This search looks among 12 crystals of three elements for a formation energy of -1.95 eV/atom within 0.07 eV/atom. Each candidate is calculated in turn with PBE+U in VASP.

Listed here is volume per atom for the candidates, as found in earlier calculations.

| candidate | structure | volume per atom (Å³) |
|---|---|---|
| Gd3MgCo8 | R3m | 15.2 |
| K4Mn3O6 | P-1 | 19.1 |
| GdTl2Pd9 | R-3m | 18.6 |
| Cr2Te2O7 | Imma | 12.8 |
| KMn11O17 | R3m | 13.5 |
| Gd2In5Au3 | P-4m2 | 24.9 |
| GdGaPd | Pbcm | 20.5 |
| Mg2VF8 | I-42m | 10.7 |
| Gd3Al7Ag2 | R-3m | 19.9 |
| Eu2Rh3Sn5 | Cmc2_1 | 22.5 |
| Eu3Pt7B2 | R-3m | 17.6 |
| Li5CoO4 | Aea2 | 9.7 |

Earlier results for crystals of three elements show that those with a larger volume per atom mostly have a higher formation energy. This guides the choice among the candidates. The search begins with Eu3Pt7B2, which gives -0.80 eV/atom. Too high. Next is Cr2Te2O7, whose volume per atom of 12.8 Å³ is smaller, with a result of -1.52 eV/atom. From the last two results, a straight line points to a volume per atom of about 9.9 Å³. Closest to that is Li5CoO4, with 9.7 Å³, which gives -1.95 eV/atom. This crystal is the one that was looked for, and the search ends here.